Solving for pressure: the lattice parameter a of Ca2ZnN2 (I4/mmm)

At which pressure does the lattice parameter a of Ca2ZnN2 (I4/mmm) reach 3.4801 Å, within 0.0090 Å? PET-OMAD-S calculations in UPET 0.3.1 answer this. The set of possible settings consists of 0, 4, 8 and 16 GPa and nothing in between.

At 0 GPa, the first calculation yields 3.5416 Å.

The current result is too high. We use the fact that pressure usually shortens the lattice parameters and choose 4 GPa as the next setting. This run gives 3.4821 Å. We accept this result, since it falls within the tolerance around the target 3.4801 Å. The search ends after two runs.